## A screen of crystals that contain carbon by mean nearest-neighbour distance

Which of 8 crystals that contain carbon had a mean nearest-neighbour distance of 2.395 Å, within 0.020 Å? The mean nearest-neighbour distance was calculated for one candidate at a time with SevenNet-0 in SevenNet.

The known mean atomic mass of the candidates is shown in the following table.

```
candidate         mean atomic mass (u)
Hf2MoCN2 (P-3m1)                    82
KCNO (R3m)                          20
Si8Pb5C (R3m)                       91
Hf2SiC (Imm2)                       99
Si5Ge2C5 (Cm)                       29
Ge15C (Amm2)                        69
Sc2Al2SnC2 (R3m)                    41
Ta2SeC (P-6m2)                     113
```

Previous calculations on crystals that contain carbon had shown a tendency for the mean nearest-neighbour distance to be larger when the mean atomic mass was higher. That tendency guided which candidate came next. The search began with Hf2MoCN2, which gave 2.241 Å. With the result too low, the next pick was Hf2SiC, whose mean atomic mass was higher at 99 u. It gave 2.243 Å. The value was too low, pointing to a higher mean atomic mass. The next candidate, Ta2SeC with 113 u, gave 2.397 Å. The match was close enough to 2.395 Å, and the search among the crystals ended with this one.